The aim was to find the biaxial strain in the (001) plane that brings the density of Si2GeSnO8 (P1) to 3.54 g/cm³, within 0.01 g/cm³. I calculated it with PET-OMAD-S in UPET 0.3.1. I can only run the calculation at the following settings: -2.4, -1.2, 0, +1.2 and +2.4 %.

A first calculation at 0 % gives 3.40 g/cm³. So far the value is too low. Since stretching a crystal usually lowers its density, I moved to -1.2 %, which gives 3.47 g/cm³. The linear estimate from the last two runs is about -2.4 %. I used -2.4 %, the nearest setting available, and it gives 3.54 g/cm³. This is within the tolerance, so I ended the search here.